Using LDA in GPAW 26.7.0, we look for the pressure that brings the maximum zone-centre phonon frequency without LO shift of Sn (diamond) to 196 cm⁻¹, within 1 cm⁻¹. Keep in mind, though, that runs are possible at 0, 1.5, 3 and 6 GPa and nowhere in between.

Beginning at 0 GPa, the result is 188 cm⁻¹. An extreme setting was tried first, and its value is too low. The search therefore moves to the remaining side, starting with 1.5 GPa, which yields 196 cm⁻¹. So we have hit the target of 196 cm⁻¹ within the tolerance, and it took two runs in total.